# Matching a wanted Debye temperature within a set of crystals of the CsCl type

Which of 13 crystals of the CsCl type has a Debye temperature of 179.0 K, within 20.0 K? The Debye temperature is calculated for one candidate at a time, with PBE in SIESTA.

The table below gives the mean atomic mass of each candidate, which is already known.

```
candidate  mean atomic mass (u)
SrCd                        100
AlRu                         64
NbV                          72
TaNb                        137
AlCo                         43
TaMo                        138
RbAu                        141
LaMg                         82
CsI                         130
TaW                         182
ZrRu                         96
LiPb                        107
FeCo                         57
```

For crystals of the CsCl type, earlier results link the mean atomic mass and the Debye temperature. A higher mean atomic mass mostly means a lower Debye temperature. The choice of candidates follows this rule. For FeCo, the first candidate, the calculated Debye temperature is 510.3 K. The value exceeds the target. RbAu, whose mean atomic mass is higher at 141 u, is calculated next. It gives 106.6 K. By a linear estimate, the target needs a mean atomic mass of about 126 u. Among the remaining crystals, CsI is closest at 130 u. Its result is 122.0 K. The value falls short of the target. SrCd, whose mean atomic mass is lower at 100 u, is calculated next. It gives 188.6 K. The value fits the target within the tolerance. The search ends after four runs.